Here I looked for the number of layers that gives In2SeS (R3m) a minimum direct gap of 2.21 eV, allowing a deviation of 0.05 eV. All runs used r2SCAN+D3(BJ) in VASP 6.6.1. One thing to be aware of is that the setting cannot be varied freely. Runs are possible at 1, 2, 3 and 4 layers and at no other values.

Starting at 4 layers, the value is 1.31 eV. Starting at an extreme setting has a useful consequence here: the value was too low, so every remaining candidate lies on the same side. The next run used 2 layers and returned 1.66 eV. This is closer, but still short of the target. So I went on to 1 layer, which gives 2.22 eV. This result is within the tolerance, which ends the search.

For reference, here is every run in the order it was done.

```
layers  minimum direct gap (eV)
4                          1.31
2                          1.66
1                          2.22
```